Finding a target formation energy among crystals that contain germanium

In this exercise I search 11 crystals that contain germanium for a formation energy of −0.5752 eV/atom, within 0.0300 eV/atom, calculating one candidate at a time with PBEsol in GPAW. Here is the volume per atom of each candidate, as known from previous calculations.

```
candidate,structure,volume per atom (Å³)
SiGe6Sn,Pm,23.846
Si3Ge5,Pm,21.769
PdPtGe2,Pmc2_1,16.014
ZnGeN2,R3m,11.549
GeSnS2,P4/mmm,21.356
TiSiGe,C2/c,14.676
Co5Ru2Si2Ge2,P3m1,12.406
V2GeC,P6_3/mmc,11.619
MgGeO2,Pm,13.774
Ge7Sn8C,F-43m,26.703
Ti2Ga2GeSn,P4mm,17.627
```

For crystals that contain germanium, a larger volume per atom has mostly gone with a higher formation energy in earlier results, and this guides my choice.

My first calculation is for Si3Ge5, which gives 0.0328 eV/atom. Since the value is too high, I move to PdPtGe2, whose volume per atom is smaller at 16.014 Å³. The result is −0.5193 eV/atom. A straight line through the last two results puts the target at a volume per atom of about 15.431 Å³. Of the candidates left, TiSiGe comes nearest (14.676 Å³), and it gives −0.5741 eV/atom. This is the crystal I was looking for, so the search ends after three runs.